The candidates are 13 crystals that contain tin. The goal is a shear modulus of 47.7 GPa, within 1.0 GPa. Each candidate is calculated separately with LDA in CP2K 2026.2. The table below gives the known formation energy of each candidate. The values are taken from earlier calculations.

```
candidate           formation energy (eV/atom)
GeSnS2 (Pm)                            −0.4250
Sn5C3 (P-43m)                           1.0220
Ge7Sn (P-43m)                           0.0331
SnSiO4 (F-43m)                         −2.1091
Si4Ge6SnPb (Pmm2)                       0.0813
SnS2 (P6_3mc)                          −0.4967
Ni3Sn2Sb2 (C2/m)                       −0.1353
CdSnP2 (I-42d)                         −0.0700
ZnNiSn2 (P-3m1)                        −0.1065
La3Sn (Cu3Au type)                     −0.5120
Cd2Sn2AsP3 (C2)                        −0.0740
SnS2 (I-42d)                           −0.3790
SnPb2TeS2 (C2/c)                       −0.4441
```

For crystals that contain tin, earlier results show a trend. Where the formation energy is higher, the shear modulus is mostly higher. The choice of candidates follows this trend.

The first calculation is for SnS2 (I-42d). The shear modulus is 13.5 GPa.

The value falls short of the target. A crystal with a higher formation energy is chosen next: Sn5C3, at 1.0220 eV/atom. It gives 52.6 GPa.

Since the value is too high, the next crystal needs a lower formation energy. Ge7Sn has a formation energy of 0.0331 eV/atom. Its calculated value is 47.7 GPa.

This crystal meets the tolerance. The search among candidates is complete.